**Band gap of BiSbTe2Se (single layer) as a function of biaxial strain in its plane**

The question addressed is at which biaxial strain in its plane the band gap of BiSbTe2Se (single layer) comes to 0.678 eV, within 0.005 eV. It is answered with PBEsol calculations in VASP. Runs are restricted to 0, +0.5, +1 and +1.5 %.

A first run is made at 0 % and gives 0.751 eV. +0.5 % was chosen next and gave 0.716 eV. It was selected because the first run, made at an extreme setting, gave a value that was too high, which leaves only the settings on one side.

A straight-line estimate through the last two points gives about +1.04 %. The nearest available setting is +1 %, and it yields 0.681 eV. This is within the tolerance, and the search ends after three runs.

All runs are reported below in the sequence in which they were performed.

```
strain (%)  band gap (eV)
0                   0.751
0.5                 0.716
1                   0.681
```